Which of the crystals of three elements has the minimum direct gap we need

To find which of 13 crystals of three elements has a minimum direct gap within 0.100 eV of 5.059 eV, I calculated the candidates in turn with LAK, using VASP 6.6.1. The atomic positions and cells were taken from a prior PBEsol relaxation. Here are the candidates with their mean atomic mass, which I had beforehand:

| candidate | mean atomic mass (u) |
|---|---|
| Ga2SbP (I-42d) | 73.05 |
| Sr2HfO4 (I4/mmm) | 59.68 |
| TiSi2O6 (C2) | 22.23 |
| MgZn2Te3 (Imm2) | 89.64 |
| CsCu2I3 (Cmcm) | 106.78 |
| LiAgCl2 (R-3m) | 46.43 |
| HfWO5 (Pmc2_1) | 63.19 |
| Si3Pb3N8 (P-6) | 58.42 |
| GaIn2P3 (P3m1) | 65.38 |
| PbZrO3 (cubic perovskite) | 69.28 |
| AlBN2 (P3m1) | 16.45 |
| YAlN2 (P3m1) | 35.98 |
| LaAs3O8 (Cm) | 40.97 |

From what we already know about crystals of three elements, a smaller minimum direct gap usually comes with a higher mean atomic mass. That guided the next pick.

1. First up was MgZn2Te3, at 2.443 eV.
2. That was too low. I tried LiAgCl2 next, with a mean atomic mass of 46.43 u, which is lower, and found 4.050 eV.
3. Joining the last two results with a straight line, I expected the target at a mean atomic mass of roughly 19.30 u. So I took AlBN2 (16.45 u) and got 5.939 eV.
4. A linear estimate from the two latest results gives a mean atomic mass near 30.42 u. I picked YAlN2, whose mean atomic mass of 35.98 u is closest, and found 3.245 eV.
5. From a linear estimate based on the last two results, the target should be near a mean atomic mass of 22.83 u. The closest remaining candidate is TiSi2O6, at 22.23 u, which gave 5.017 eV.

So this is the crystal I was looking for, and I stopped after five runs.